The task is to find which of 8 crystals that contain titanium has a mean nearest-neighbour distance of 1.988 Å, within 0.020 Å. The mean nearest-neighbour distance is calculated for one candidate at a time with AM05 in SIESTA.

The candidates and their known values of the mean atomic mass are listed below.

```
candidate     structure  mean atomic mass (u)
TiGeO4             Pmmm                    31
Ti2Ni      antifluorite                    51
KLaZrTiO6           I-4                    41
Li2TiMoO6            R3                    25
ZrTiO4             Pmma                    34
BaTiSe3            P4mm                    84
TiTa2NbO8          C2/m                    53
TiCoSb     half-Heusler                    76
```

Earlier results for crystals that contain titanium show that those with a higher mean atomic mass mostly have a larger mean nearest-neighbour distance. This trend guides the choice of candidates here.

First, TiCoSb was calculated, giving 2.518 Å. The value lies above the target. The next calculation was for ZrTiO4, which has a lower mean atomic mass (34 u), and the result was 1.983 Å. The result matches the target of 1.988 Å, so this is the crystal that was looked for. The search took two runs.